Which of 11 films that contain tantalum has an ionisation energy of 6.96 eV, within 0.10 eV? Ionisation energy is calculated one candidate at a time with PBE in VASP.

The table gives the band gap of each candidate, taken from earlier calculations.

\begin{tabular}{lrrr}
\hline
candidate & crystal structure & film & band gap (eV) \\
\hline
TaGaC2(11-20) & R3m & 6.9 Å & 0.62 \\
Ta2O5(100) & Cmmm & 5.8 Å & 2.27 \\
TaPO(010) & P2\_1/c & 5.7 Å & 0.17 \\
Li2TaNbO6(010) & Amm2 & 13.3 Å & 3.32 \\
TaNbSe3(010) & P2\_1/m & 5.2 Å & 0.39 \\
Ta3N5(001) & Cmcm & 20.7 Å & 1.23 \\
TaNbO5(010) & Cm & 7.7 Å & 2.48 \\
Ba2TaBiO6(010) & C2/m & 6.1 Å & 2.93 \\
NaTaO3(001) & Pnma & 8.3 Å & 2.30 \\
TiTaO4(010) & Cmmm & 3.4 Å & 0.29 \\
TaNO(010) & P2\_1/c & 10.1 Å & 0.65 \\
\hline
\end{tabular}

The choice is guided by earlier results for films that contain tantalum: where the band gap is larger, the ionisation energy is mostly higher. Ta3N5(001) first: 4.80 eV. The result is too low, so Li2TaNbO6(010) follows, its band gap larger at 3.32 eV. Result 7.62 eV. Linear estimate from the last two results: band gap about 2.83 eV. Closest remaining is Ba2TaBiO6(010), at 2.93 eV, giving 5.20 eV. For the wanted crystal, the search rule and the results so far give a band gap between 2.93 eV and 3.32 eV. All untried candidates lie outside this range, so the search ends without a match. Li2TaNbO6(010) came closest, at 7.62 eV.